The aim is a band gap of 3.273 eV (tolerance 0.004 eV) for BaCaZr2O6 (P4/mmm), to be reached by varying the pressure. Calculations use PBEsol in VASP 6.6.1. Calculations are available only at 0, 2.5, 5 and 10 GPa.

The search begins at 0 GPa, with a result of 3.189 eV. The first run used a setting at one end of the available range and gave a value below the target, so only settings on one side remain. The next run, at 2.5 GPa, gives 3.214 eV.

From a straight line through the last two runs, the target lies near 8.4 GPa. Running at the nearest setting, 10 GPa, yields 3.272 eV. This lies within the tolerance, and the search ends after three runs.